Calculations with PBE in the unnamed plane-wave code are used to track down the uniaxial strain along z at which the pressure of BN (wurtzite) comes to 9.97 GPa, allowing a margin of 0.40 GPa. Runs are available at -2.4, -1.8, -1.2 and -0.6 % and at no other settings.

The search begins at -1.8 %, where the result is 7.21 GPa.

So far the result is too low. Physics offers a guide here: stretching a crystal lowers the pressure in it. Following that hint, the next run uses -2.4 % and yields 9.82 GPa. With that, the target of 9.97 GPa is met within the tolerance, and two runs turned out to be enough.